One of 13 films with (010) faces is to be found whose ionisation energy is 4.4 eV, to within 0.1 eV. PBE calculations in CP2K 2026.2 treat one candidate at a time. Relaxation of the structures was done first, with LDA. Known band gaps of the candidates, from earlier calculations:

| candidate | crystal structure | film | band gap (eV) |
|---|---|---|---|
| TiSiO4(010) | Cmmm | 12.5 Å | 1.061 |
| Ga3AlN4(010) | Cm | 6.3 Å | 2.181 |
| TiZnMoO6(010) | Cm | 7.3 Å | 2.560 |
| K2PtS2(010) | Immm | 10.3 Å | 0.229 |
| Pt3Se4S2(010) | Cm | 3.7 Å | 0.206 |
| LiSbSe2(010) | Cm | 8.4 Å | 0.206 |
| PdPtSe2S2(010) | P2_1/c | 5.6 Å | 0.259 |
| MgZnO2(010) | Cm | 6.5 Å | 2.174 |
| Ta2O5(010) | Cmmm | 6.5 Å | 2.057 |
| Sb4Te3Se3(010) | Cm | 4.1 Å | 1.196 |
| NbAlO4(010) | Cmmm | 12.9 Å | 1.538 |
| ZrTi3O8(010) | Cmmm | 9.8 Å | 1.593 |
| TiO2(010) | Pbcn | 10.9 Å | 2.687 |

Earlier results for films with (010) faces show that those with a larger band gap mostly have a higher ionisation energy. This guides the choice. First candidate: Ta2O5(010), with 5.5 eV. The value exceeds the target, so the choice moves to a smaller band gap. Sb4Te3Se3(010) (1.196 eV) gives 4.5 eV. That is the crystal we were looking for, found after two runs.